Searching crystals that contain boron for a chosen band gap

One by one, 10 crystals that contain boron are calculated with vdW-DF-C09 in SIESTA, with the goal of finding a band gap of 2.418 eV within 0.100 eV. Structural relaxation had been carried out beforehand with PBE+D3(BJ), and these structures were used without change. The following table gives the mean atomic mass, already available for all candidates.

```
candidate,mean atomic mass (u)
B5SbN6 (Amm2),22
GaInBAs3 (P6_3mc),70
InB5N6 (P-62m),21
ScGaBAs3 (P6_3mc),58
ScB5N6 (P-62m),15
AlB3N4 (Pmm2),14
ScB7P8 (Imm2),23
AlB3N4 (Imm2),14
NaBH8O7 (P-1),9
Ga2B2AsN3 (Pmm2),35
```

Earlier results give a useful pointer here: among crystals that contain boron, those with a higher mean atomic mass tend, in most cases, to have a smaller band gap.

The first candidate is Ga2B2AsN3, and its band gap comes out as 0.000 eV.

Since the value is too low, we move to a crystal with a lower mean atomic mass, namely AlB3N4 (Pmm2) at 14 u. Its result is 2.443 eV.

This crystal is therefore the one being looked for, and the search stops.